The question is at which pressure the density of SiGeC (Ima2) reaches 4.97 g/cm³, within 0.02 g/cm³. Calculations with PET-OMAD-S in UPET answer it. Calculations are available only at 0, 3, 6 and 9 GPa, so the answer must be chosen from these settings.

The first run, at 0 GPa, gives 4.61 g/cm³. It is known that pressure raises the density. The present value is too low, so the search moves to 6 GPa and obtains 4.86 g/cm³. From a linear estimate based on the last two runs, the target should lie near 8.6 GPa. The run at 9 GPa, the nearest available setting, gives 4.97 g/cm³. The target of 4.97 g/cm³ is thereby reached within the tolerance, after three runs in total.